For AlAs (rock salt), I searched for the share of As replaced by Sb that brings the lattice parameter a to 5.50 Å ± 0.02 Å. All runs used HSE06 in the unnamed plane-wave code. In this setup, runs are possible only at 0, 25, 50, 75 and 100 %.

At 100 %, the first result was 5.71 Å. Because the first result was too high at the extreme setting, only one side of the range is left to search. I took 75 % next and obtained 5.61 Å. From a straight line through the last two runs I expected the target near 47 %. The run at 50 %, the nearest setting, gave 5.50 Å. The result lies within the tolerance of the target, so no further runs are needed.